Target: Young's modulus of SiC (wurtzite) equal to 183 GPa within 10 GPa, varying share of C replaced by Ge. Method PET-MAD-S 1.6, code UPET. There are no runs outside 0, 33.3, 66.7, 83.3 and 100 %, so intermediate settings cannot be checked.

The initial calculation at 100 % gives 122 GPa.

Too low at the extreme setting means the remaining settings are all on one side. The next run uses 66.7 % and returns 186 GPa.

So 66.7 % is the answer, giving 186 GPa against a target of 183 GPa, after two runs.